I looked for the share of Te replaced by S that gives Te (Pm-3m) a lattice parameter a of 3.1983 Å, allowing 0.0300 Å either way. The calculations use PBE in VASP 6.6.1. The available runs cover 0, 37.5, 75 and 100 % and nothing in between.

My first calculation is at 100 %. It gives 2.5840 Å.

My first run used a setting at one end of the available range, and the value came out too low. That left only the settings on one side. I ran 75 % next, and it gave 2.7609 Å.

From a straight line through the last two runs I expect the target near 13 %, so I go to 0 %, the closest available. The result is 3.2009 Å.

That is close enough, so no further runs were needed.